For LaYAl2O6 (I-42m), the aim is to locate the strain along [001] under uniaxial stress at which the volume per atom equals 10.73 Å³ within 0.01 Å³. The runs below were done with MACE-MPA-0 in MACE. Calculations for this entry are available only at -4.5, -3, -1.5 and 0 %.

The search begins at 0 %, where the result is 10.79 Å³. Given that stretching a crystal usually gives it more volume, a result that is too high calls for a move toward −3 %. The run there gives 10.67 Å³. A linear estimate from the last two results puts the target near −1.5 %, so the next run is at −1.5 %, the closest setting available, and gives 10.73 Å³. The value is close enough to the target of 10.73 Å³, which ends the search after three runs.

Below, the same runs are set out one per row, following the order in which they were made.

| strain (%) | volume per atom (Å³) |
|---|---|
| 0 | 10.79 |
| −3 | 10.67 |
| −1.5 | 10.73 |